Target for this search: a Young's modulus of 105.9 GPa, within 5.0 GPa, among 9 crystals with the zinc-blende structure. Candidates are calculated in turn with SevenNet-l3i5 in SevenNet.

Listed here is mean nearest-neighbour distance for the candidates, as found in earlier calculations.

| candidate | mean nearest-neighbour distance (Å) |
|---|---|
| BP | 1.97 |
| ScN | 2.12 |
| SnC | 2.20 |
| PtSi | 2.35 |
| TiC | 2.05 |
| GePb | 2.79 |
| AlAs | 2.48 |
| ZnO | 2.00 |
| InP | 2.58 |

Guiding the choice is a rule from earlier results for crystals with the zinc-blende structure: as mean nearest-neighbour distance rises, Young's modulus mostly falls.

1. The search begins with AlAs, which gives 80.5 GPa.
2. Too low. Next is PtSi, whose mean nearest-neighbour distance of 2.35 Å is smaller, with a result of 12.9 GPa.
3. Against the rule of thumb, PtSi lands further from the target, which shows that mean nearest-neighbour distance alone does not decide. The search continues. Since the result is too low, ZnO is chosen next for its smaller mean nearest-neighbour distance of 2.00 Å, and it gives 107.0 GPa.

That matches 105.9 GPa closely enough, so the search stops after three runs.